Calculations with PBEsol in VASP, one candidate at a time, are used to find which of 13 crystals that contain silicon has an effective electron mass of 0.265 mₑ, allowing 0.020 mₑ.

The table below gathers the minimum direct gap of each candidate, taken from earlier calculations.

| candidate | structure | minimum direct gap (eV) |
|---|---|---|
| ZrHf2SiO8 | Cmm2 | 2.6 |
| ZnSiO3 | Cm | 1.0 |
| Hf3Si3N8 | C2 | 1.7 |
| RbAlSiO4 | P6_3 | 4.6 |
| Si3Ge2 | R3m | 0.9 |
| ZnSiSbP | I2_12_12_1 | 0.4 |
| HfSiO4 | I4_1md | 3.3 |
| Si3SnC4 | P-43m | 1.8 |
| Zn4SiSnO8 | I-4 | 1.8 |
| Hf3SiO8 | Pmm2 | 2.7 |
| Si2SnCO8 | P3m1 | 2.7 |
| ZnSiO3 | R-3 | 4.1 |
| Si2GeSnO8 | Cmm2 | 2.4 |

For crystals that contain silicon, previous calculations show that those with a larger minimum direct gap usually also have a larger effective electron mass, and the search makes use of this trend.

First in line is ZnSiO3 (Cm), with a calculated effective electron mass of 0.303 mₑ. Being too high, the result points towards a smaller minimum direct gap, so Si3Ge2 is tried next. Its minimum direct gap is 0.9 eV, and it yields 0.283 mₑ. This is within the tolerance of the target value, so this crystal is the answer.